The question is which of 14 crystals of three elements has a basal-plane phonon-limited resistivity at 300 K of 29.55 μΩ cm, within 1.00 μΩ cm. The basal-plane phonon-limited resistivity at 300 K is calculated for one candidate at a time with PBEsol in the unnamed plane-wave code.

Here are the values of Fermi velocity for the candidates, all from earlier calculations:

```
candidate  structure  mean Fermi velocity (×10⁵ m/s)
TiAl2Rh       P4/mmm                             3.8
TaWC             R3m                             5.2
Ti2AsC          R-3m                             3.0
Ti2CN          P-6m2                             4.5
NiCu2Ag       P4/mmm                             4.8
Ti2CuMo       P4/mmm                             3.2
ZrAlC2          R-3m                             4.4
ZrHfC2          R-3m                             5.8
ZrHfC            R3m                             3.9
Hf2CN         P4/mmm                             9.0
ZrTaGe2         R-3m                             4.5
Zn2InN          R-3m                             6.1
Ti2CN         P4/mmm                             6.1
Pt2SiGe         P4mm                             8.0
```

For crystals of three elements, earlier results show that the basal-plane phonon-limited resistivity at 300 K is mostly lower where the Fermi velocity is higher, so the search follows that trend.

The first candidate is Zn2InN, and its basal-plane phonon-limited resistivity at 300 K comes out at 27.11 μΩ cm. The result is too low, so a crystal whose Fermi velocity is lower comes next. That is ZrHfC2 (5.8 ×10⁵ m/s), which gives 15.41 μΩ cm. For ZrHfC2 the value went the wrong way despite the rule of thumb, which shows that the Fermi velocity alone does not decide the outcome. Even so, the search goes on. As the result lies below the target, the search continues with ZrHfC, where the Fermi velocity is lower at 3.9 ×10⁵ m/s, and obtains 19.19 μΩ cm. That is too low, so the next candidate should have a Fermi velocity that is lower: Ti2AsC, with 3.0 ×10⁵ m/s. It gives 53.12 μΩ cm. Following a linear estimate based on the last two results, a Fermi velocity near 3.6 ×10⁵ m/s should hit the target. Among the candidates left, TiAl2Rh (3.8 ×10⁵ m/s) is nearest and gives 21.00 μΩ cm. The last two results, joined by a straight line, suggest a Fermi velocity of about 3.6 ×10⁵ m/s. That makes Ti2CuMo the next choice, with 3.2 ×10⁵ m/s, and it returns 29.00 μΩ cm. This is the one we were after, which ends the search after six runs.